For Sr3V2O8 (R-3m), the aim is to locate the strain along [0001] under uniaxial stress at which the volume per atom equals 14.16 Å³ within 0.01 Å³. The runs below were done with r2SCAN in the unnamed plane-wave code. Calculations for this entry are available only at -1.2, 0, +1.2 and +2.4 %.

The opening run is made at 0 % and comes out at 14.06 Å³. So far the result is too low. It is known that stretching a crystal usually gives it more volume, so +1.2 % is the natural next step, and it gives 14.10 Å³. A linear estimate from the last two results puts the target near +3.0 %, so the next run is at +2.4 %, the closest setting available, and gives 14.16 Å³. This result lies within the tolerance, and the search ends.